Target: a minimum direct gap of 0.881 eV (within 0.009 eV) for SiSnC3 (R3m). The pressure is varied and each setting is calculated with LDA in CP2K. The entries for this crystal cover 0, 4, 8 and 12 GPa and no other settings.

The first run, at 0 GPa, gives 0.761 eV. Because the first run, at the end of the range, gave too low a value, all remaining candidates lie on one side. The next is 8 GPa, with a result of 0.886 eV. This value is close enough to 0.881 eV, so no further runs are needed. Total: two runs.